## A search among crystals of space group R3m for a chosen mean nearest-neighbour distance

The question was which of 10 crystals of space group R3m had a mean nearest-neighbour distance of 2.2437 Å, within 0.0200 Å. The mean nearest-neighbour distance was calculated for one candidate at a time with PET-MAD-S 1.6 in UPET.

The mean atomic mass of each candidate was already known and is listed in the following table.

```
candidate      mean atomic mass (u)
HfNbC                            94
HfSi2N4                          42
Ga4AsP2N                         54
CdHgS2                           94
BaSrHf2Pt4Bi4                   183
Hg5Se4S                         135
In2CS                            68
AlGa6P7                          47
GaIn4Bi5                        157
InBBiAs                         102
```

For crystals of space group R3m, a higher mean atomic mass had mostly coincided with a larger mean nearest-neighbour distance in earlier results, so candidates were selected with this in mind.

First, Hg5Se4S was calculated, with a result of 2.6497 Å.

The value exceeded the target, and In2CS, whose mean atomic mass of 68 u was lower, was calculated next. It gave 2.2767 Å.

Based on a linear estimate from the last two results, the target corresponded to a mean atomic mass of about 62 u. Next came Ga4AsP2N, the nearest remaining candidate (54 u), which gave 2.2226 Å.

No candidate was found to meet the requirement. From the computed values and the search rule, the mean atomic mass of the wanted crystal was expected to lie between 54 u and 68 u. None of the candidates not yet calculated fell there. The best result remained 2.2226 Å, obtained for Ga4AsP2N, after three runs in total.